Selection of a crystal with a target minimum direct gap from crystals that contain aluminium

Which of 9 crystals that contain aluminium has a minimum direct gap of 0.73 eV, within 0.10 eV? The candidates are calculated one by one with TPSS in VASP. Prior to these calculations, all structures were relaxed with PBE. The table below lists the candidates together with their mean atomic masses, which are already known.

| candidate | structure | mean atomic mass (u) |
|---|---|---|
| MgZnAl4O8 | F-43m | 23.3 |
| Al2GaInSb4 | Pm | 90.7 |
| Al4GaInN6 | Cm | 31.4 |
| ScAlGa2O6 | R3 | 30.7 |
| AlGaIn2N4 | Cm | 47.8 |
| ScAlIn2O6 | R3 | 39.8 |
| ScAlN2 | I4_1/amd | 25.0 |
| Y2Al3GaN6 | Cm | 34.4 |
| ScAlBi2O6 | R3 | 58.6 |

Within crystals that contain aluminium, earlier results show a smaller minimum direct gap mostly accompanying a higher mean atomic mass, which guides the selection.

1. A first calculation for ScAlN2 yields 1.08 eV.
2. As the value exceeds the target, the next candidate is chosen with a higher mean atomic mass. This is ScAlGa2O6 (30.7 u), which yields 4.01 eV.
3. The result for ScAlGa2O6 moved away from the target, contrary to the rule of thumb, so the mean atomic mass is evidently not the only factor. The search continues. Since the value is too high, a candidate with a higher mean atomic mass follows, namely Al2GaInSb4 with 90.7 u. The calculation gives 0.21 eV.
4. Since the value is too low, a candidate with a lower mean atomic mass follows, namely AlGaIn2N4 with 47.8 u. The calculation gives 0.66 eV.

The result matches the target of 0.73 eV, so this is the crystal that was looked for.